Among 10 crystals of space group Cm, we look for a minimum direct gap of 0.986 eV, within 0.050 eV. Calculations with r2SCAN+rVV10 in VASP handle one candidate at a time. The geometries used here were relaxed in advance with r2SCAN+D3(BJ).

The mean atomic mass of each candidate is known in advance, as the table shows:

```
candidate    mean atomic mass (u)
Bi2Sb4Te8Se                 133.7
Sn3Se5S                      87.0
Sb4TeSe5                    100.9
Mo4Se3S5                     65.1
In8Se5S3                     88.1
Ga5InSe6                     78.1
W2Mo2Se3S5                   79.7
AlB4As2N3                    26.2
Ga5InTe6                    102.4
Ga5InS6                      54.6
```

For crystals of space group Cm, the mean atomic mass and the minimum direct gap tend to move in opposite directions. Earlier results show that a higher mean atomic mass mostly means a smaller minimum direct gap. The search follows that hint.

Starting with Ga5InSe6, we get 1.228 eV.

That is too high, so the next candidate should have a higher mean atomic mass. The choice is In8Se5S3, whose mean atomic mass is 88.1 u. It gives 0.998 eV.

This crystal is the one the search was looking for.